Matching a target Young's modulus within crystals that contain arsenic

Which of these 13 crystals that contain arsenic reaches a Young's modulus of 75.63 GPa (within 3.00 GPa)? We check one candidate after another with r2SCAN+D4 calculations in the unnamed plane-wave code.

We start from the volume per atom of the candidates, which earlier calculations have already provided.

```
candidate     structure  volume per atom (Å³)
Al4AsP3            Amm2                  20.9
Ga4AsP3            Amm2                  20.6
AlIn3BiAs3         Amm2                  29.0
GaInAs2           P-4m2                  25.2
In3AsP2           I-4m2                  26.4
Ga3InAs4          P-43m                  23.8
GaAs        zinc blende                  22.5
CaMg2As2          P-3m1                  23.1
GaIn3BiAs3         Amm2                  29.1
BAs         zinc blende                  13.5
AlAs        zinc blende                  22.7
Al3BAs4           P-43m                  20.2
GaAlAs2             R3m                  22.6
```

For crystals that contain arsenic, earlier results suggest that the volume per atom and the Young's modulus tend to move in opposite directions: a larger volume per atom mostly means a lower Young's modulus. That guides which candidate to try.

Our first calculation is for AlAs. The result is 113.48 GPa.

Too high, so the next candidate should have a larger volume per atom. We take GaInAs2 (25.2 Å³) and get 92.52 GPa.

A straight line through the last two results puts the target at a volume per atom of about 27.2 Å³. Of the candidates left, In3AsP2 comes nearest (26.4 Å³), and it gives 83.78 GPa.

From the last two results, a straight line suggests a volume per atom of about 27.5 Å³. Among the remaining crystals, AlIn3BiAs3 with 29.0 Å³ is closest. It gives 66.26 GPa.

After four runs, the search ends without a hit. The results and the search rule point to a volume per atom between 26.4 Å³ and 29.0 Å³ for the crystal we are after, and no candidate left on the list sits there. Closest result: In3AsP2, with 83.78 GPa.